Using PBE in CP2K 2026.2, I calculate the density of states near the Fermi level of 8 crystals of space group I4/m that contain nitrogen one at a time until one gives 0.286 states/eV per atom within 0.007 states/eV per atom.

For all candidates, the mean atomic mass is known in advance:

| candidate | mean atomic mass (u) |
|---|---|
| Sb4N5 | 61.90 |
| Hf5CN4 | 96.05 |
| Nb5CN4 | 53.26 |
| Ti4NbN5 | 35.44 |
| ZrTi4N5 | 35.27 |
| Ti5CN4 | 30.74 |
| Ta4N5 | 88.20 |
| Nb4N5 | 49.07 |

Among crystals of space group I4/m that contain nitrogen, those with a higher mean atomic mass have mostly shown a lower density of states near the Fermi level in earlier results. I relied on this when selecting candidates.

1. My first calculation is for Ta4N5 and gives 0.170 states/eV per atom.
2. The result is too low. I move to a lower mean atomic mass and try Sb4N5 (61.90 u), which gives 0.290 states/eV per atom.

With this result, the search is complete. This is the crystal I was after.